For LiMg6InO8 (P4/mmm), the biaxial strain in the (110) plane is adjusted until the calculated density lies within 0.01 g/cm³ of 3.99 g/cm³. All runs use PBE in VASP. Runs can be performed at -0.75, 0, +0.75 and +1.5 %, and at no other setting.

Starting at +0.75 %, the result is 4.04 g/cm³. The setting +1.5 % is chosen next, since the value so far is too high and stretching a crystal usually lowers its density. The calculation at +1.5 % gives 3.99 g/cm³. The result lies within the tolerance, so the search ends here.